For Ge3C (P-4m2), the question is which biaxial strain in the (110) plane yields an in-plane stress of -4.89 GPa within 0.50 GPa. Calculations with PBEsol, carried out in GPAW, provide the answer. No settings other than -2.4, -1.2, +1.2 and +2.4 % were considered in the runs.

We begin at +2.4 %, where the calculation yields 4.01 GPa. The current value is too high, and the physics offers a clear guide here: more stretching needs more tensile stress. Following this, the search turns to -1.2 %, where the value is -2.41 GPa.

A straight line through the last two runs reaches the target at about -2.6 %. The nearest available setting is -2.4 %, which gives -5.06 GPa. That result is close enough to the target, so no further runs are needed. In total the search took three runs.